The biaxial strain in the (11-20) plane at which Os4Si3Ge (R3) reaches a target density

We ask at which biaxial strain in the (11-20) plane the density of Os4Si3Ge (R3) reaches 13.7 g/cm³ within 0.1 g/cm³, and answer this with PBEsol calculations in GPAW. We compute this quantity only at -3, -1.5, 0, +1.5 and +3 %.

Starting at 0 %, we obtain a value of 14.0 g/cm³. So far the value is too high. The known trend that stretching a crystal usually lowers its density points toward +3 %, and the run there produces 13.4 g/cm³. Drawing a straight line through the two latest results places the target at about +1.5 %. At the nearest setting, +1.5 %, we find 13.7 g/cm³. With this value inside the tolerance around the target of 13.7 g/cm³, the search concludes.